This search covers 13 crystals that contain zirconium. It looks for a formation energy of −0.998 eV/atom, within 0.100 eV/atom. Each run is an r2SCAN calculation in the unnamed code for a single candidate.

For each candidate, the volume per atom was calculated earlier. The table below collects these values.

```
candidate            volume per atom (Å³)
Zr2N2O (P2_1/m)                      12.8
Zr3HfC4 (P4/mmm)                     12.9
Zr3NbN4 (P-6m2)                      11.7
ZrTiNbN3 (Imm2)                      10.8
Zr4TiO10 (Immm)                      10.6
ZrNbMo2Si8 (Amm2)                    14.9
ZrNb5N6 (P-6m2)                      10.9
BaSrZrHfO6 (P4/nmm)                  14.4
ZrRuN (P4/nmm)                       14.1
ZrRuSi (Ima2)                        15.8
Zr3TiN2 (Amm2)                       15.2
ZrHfSiGeO8 (Pmmm)                    10.8
ZrNbC (R3m)                          15.6
```

Among crystals that contain zirconium, a larger volume per atom mostly goes with a higher formation energy. Earlier results show this. The search uses it as a guide. The first candidate is ZrRuN. Its formation energy comes out as −0.022 eV/atom. The last result is too high. A crystal with a smaller volume per atom is next. This is Zr2N2O, with a volume per atom of 12.8 Å³. It gives −2.307 eV/atom. The target should lie near a volume per atom of 13.5 Å³, by a straight line through the last two results. Zr3HfC4 has 12.9 Å³, the nearest value left. The calculation gives −1.082 eV/atom. This crystal is the one sought. The search ends after three runs.